# Which of the crystals that contain sulfur has the wanted minimum direct gap

The target is a minimum direct gap of 3.5 eV, with a tolerance of 0.1 eV, among 13 crystals that contain sulfur. Each candidate is calculated separately with MGGAC in VASP. These runs start from structures that had already been relaxed with r2SCAN+D3(BJ).

Here is the mean atomic mass for all candidates, which was known beforehand.

| candidate | structure | mean atomic mass (u) |
|---|---|---|
| GeSeS | P2/m | 61.22 |
| ZrSeS | P2/m | 67.42 |
| PS2 | C2/m | 31.70 |
| AsS2 | C2/m | 46.35 |
| InPS4 | I222 | 45.67 |
| SiSeS | P2/m | 46.37 |
| SO2 | Aea2 | 21.35 |
| AlPS4 | I222 | 31.03 |
| BiS2 | C2/m | 91.03 |
| BPS4 | I222 | 28.34 |
| CS2 | rutile | 25.38 |
| InS | P-6m2 | 73.44 |
| SnSeS | P2/m | 76.58 |

Among crystals that contain sulfur, a higher mean atomic mass has mostly gone with a smaller minimum direct gap in earlier results, so the next candidate is chosen accordingly. For AsS2, the first candidate, the result is 2.0 eV. Since the value falls short, a candidate with a lower mean atomic mass comes next. That is SO2 (21.35 u), which gives 3.9 eV. Linearly, the last two results point to a mean atomic mass near 26.61 u. The next candidate is CS2, whose mean atomic mass of 25.38 u is nearest, and it gives 3.5 eV. With this result inside the tolerance, the search is complete after three runs.